**Finding the share of Ta replaced by Hf at which TaC (rock salt) reaches a target Grüneisen parameter**

Using VASP at the PBEsol level, I search for the share of Ta replaced by Hf that brings the Grüneisen parameter of TaC (rock salt) to 1.744, with a tolerance of 0.020. The settings available to me were 0, 25, 50, 75 and 100 %, and I have no results in between.

The initial run at 0 % gives a value of 1.913. My first result, obtained at one limit of the settings, exceeded the target. With only one direction left to explore, I ran 50 % next and obtained 1.799. A linear estimate from the last two points gives about 74 %. I therefore run at 75 %, the nearest available setting, and get 1.756. The result agrees with 1.744 within the tolerance, which concluded the search. In total I made three runs.